Cd4HgTe5 (I-4): setting the band gap by thickness of a film with (100) faces

For Cd4HgTe5 (I-4), runs with PBEsol in VASP search for the thickness of a film with (100) faces that brings the band gap to 0.630 eV, within 0.050 eV. Runs are possible only at 5.1, 10.3, 15.4 and 20.5 Å.

First run: 10.3 Å, giving 0.984 eV.

With the value above target and no direction yet known, a run at 5.1 Å follows and yields 1.601 eV.

That step went the wrong way, so 15.4 Å, on the other side, is next. It gives 0.751 eV.

Moving further in the same direction, a run at 20.5 Å yields 0.631 eV.

This falls within the tolerance, so the search for 0.630 eV ends with four runs.

Run log, in chronological order:

| thickness (Å) | band gap (eV) |
|---|---|
| 10.3 | 0.984 |
| 5.1 | 1.601 |
| 15.4 | 0.751 |
| 20.5 | 0.631 |